The question is which pressure brings the density of states near the Fermi level of Ni2SnBi (P-6m2) to 0.530 states/eV per atom, within 0.005 states/eV per atom. It is answered with PBEsol in SIESTA 5.4.2. The structures used here come from an earlier relaxation with r2SCAN. Values are available at 0, 4, 8 and 16 GPa. Other settings have no entries.

We start at 0 GPa. This gives 0.570 states/eV per atom. At the end setting of the first run, the value was too high. So the search can only move one way. 4 GPa comes next, with a result of 0.542 states/eV per atom. This is closer, but not close enough. We go further, to 8 GPa. The result is 0.519 states/eV per atom. No setting meets the target. 4 GPa and 8 GPa are neighbours, and the target of 0.530 states/eV per atom lies between their results. Neither result is within the tolerance. The closest is 8 GPa, with 0.519 states/eV per atom. A straight line between the two results reaches 0.530 states/eV per atom at about 6.1 GPa.